This section describes a search for the strain along [010] under uniaxial stress at which the calculated mean nearest-neighbour distance of W5Mo2 (Fmmm) equals 2.712 Å within 0.001 Å. All runs used PBEsol as implemented in the unnamed code. Runs are available at 0, +1.2, +2.4 and +3.6 % and at no other settings.

Starting at 0 %, we obtain 2.719 Å.

Since the first run was made at an extreme setting and the value obtained was too high, the remaining settings all lie on one side. Of these, +2.4 % is the next, and it gives 2.702 Å.

The last two values, joined by a straight line, point to about +1.0 %. Since +1.2 % is the closest available setting, it was used next and gives 2.712 Å.

As this falls within the tolerance, the search stops, having taken three runs in total.

For completeness, the calculations are collected in the following table in chronological order.

```
strain (%),mean nearest-neighbour distance (Å)
0,2.719
2.4,2.702
1.2,2.712
```